Adjusting strain along [11-20] under uniaxial stress to reach a set transverse strain in Mn3TeO6 (R-3)

The question was which strain along [11-20] under uniaxial stress gave Mn3TeO6 (R-3) a transverse strain of 0.388 %, within 0.040 %. It was answered with calculations using PBEsol in VASP. Only the settings -1, -0.5, +0.5 and +1 % were available for the runs.

Starting at -0.5 %, the calculated value was 0.189 %. At this point the result was too low. It is known that a crystal that is stretched in one direction usually shrinks across it. The search therefore moved to -1 %, which gave 0.385 %. The result lay close enough to the target of 0.388 %, so the search stopped here.